Aim of these runs: find the share of Pd replaced by Ni at which the formation energy of YAlPd (P-62m) comes to −0.6532 eV/atom within 0.0200 eV/atom. Method: PBE, program: CP2K 2026.2. My calculations are restricted to 0, 33.3, 66.7 and 100 %, so the answer has to come from those runs.

First run at 66.7 %: −0.7036 eV/atom. The value is below the target, but one point is not enough to know which way to go. At 0 % I get −0.8768 eV/atom.

A straight line through the last two runs reaches the target at about 86 %. The nearest available setting is 100 %, which gives −0.6073 eV/atom. I end the search without a match. −0.6532 eV/atom lies between the results for 66.7 % and 100 %, which are neighbours, yet both miss by more than the tolerance. 100 % comes nearest with −0.6073 eV/atom. Interpolating linearly between them, I would expect −0.6532 eV/atom at about 84 %.

I list the runs above again in the table, in the order in which they were made.

```
share replaced (%)  formation energy (eV/atom)
66.7                                   −0.7036
0                                      −0.8768
100                                    −0.6073
```